Here we search 11 crystals that contain arsenic for one whose volume per atom comes to 40.27 Å³ within 0.50 Å³. Calculations with MACE-MPA-0 in MACE 0.3.16 are run for one candidate at a time.

We do not need to calculate the mean atomic mass, because it is already known for all candidates, and the table lists it.

| candidate | mean atomic mass (u) |
|---|---|
| Ga3As2N (P3m1) | 62.2 |
| Ba8Sb2AsP (Amm2) | 120.7 |
| Y4AlGaAs6 (P3m1) | 75.2 |
| GdAs (P6_3/mmc) | 116.1 |
| AlInAs2 (P-4m2) | 72.9 |
| SrCu2As2 (I4/mmm) | 72.9 |
| Ga3In2As5 (C2) | 81.3 |
| AlGa5As4P2 (R3) | 61.4 |
| Ga2In4As3P3 (P1) | 76.4 |
| Al2B3As5 (C2) | 46.1 |
| Ga2AgAsSe2 (I-4m2) | 80.0 |

To choose among the candidates, we relied on a trend seen in earlier results for crystals that contain arsenic: a higher mean atomic mass mostly goes with a larger volume per atom.

Our first choice is Ga2AgAsSe2, with a calculated volume per atom of 25.26 Å³. That lies below the target, so we move to Ba8Sb2AsP, which has a higher mean atomic mass of 120.7 u. The calculation gives 40.52 Å³. This crystal is therefore the one we set out to find, with 40.27 Å³ as the target, and no further candidates needed checking.